Calculations with r2SCAN in VASP are used to find the share of Mg replaced by Zn at which the formation energy of Mg3CoF8 (C2/m) comes to -3.19 eV/atom, within 0.05 eV/atom. Only the settings 0, 33.3, 66.7 and 100 % are available for the runs.

A first run was made at 66.7 %, giving -2.83 eV/atom. The result is too high. Since one run does not show which way to go, a second run was made at 100 %, giving -2.52 eV/atom. A linear estimate from the last two runs places the target near 28 %. The closest available setting is 33.3 %, where -3.16 eV/atom was obtained. The result lies within the tolerance of the target, and no further runs are made. In total, three runs were required.